Among 9 crystals that contain manganese, I wanted one with a mean nearest-neighbour distance of 2.7226 Å, to within 0.0200 Å. The mean nearest-neighbour distance was calculated with PBEsol in VASP 6.6.1 for one candidate at a time. The table below lists the mean atomic mass of each candidate, which was already known.

```
candidate   structure  mean atomic mass (u)
MnNi6Pd5       P4/mmm                    78
MnCoRu2Ge2       P3m1                    77
NbMnP2          P-3m1                    52
Mn2Re2O7        Fd-3m                    54
Li2MnSiO4       I-42m                    20
MnCoP            Pnma                    48
Mn3InC          Pm-3m                    58
Mn5CdSe        P4/mmm                    67
MnPd9Pt2        P-3m1                   117
```

Among crystals that contain manganese, a higher mean atomic mass has mostly gone with a larger mean nearest-neighbour distance in earlier results, so I let that guide which candidate to try.

The first candidate is Mn2Re2O7, and its mean nearest-neighbour distance comes out as 2.0029 Å.

Too low. I moved to MnPd9Pt2, whose mean atomic mass is higher at 117 u, and got 2.7220 Å.

This crystal is the match, and the search is finished after two runs.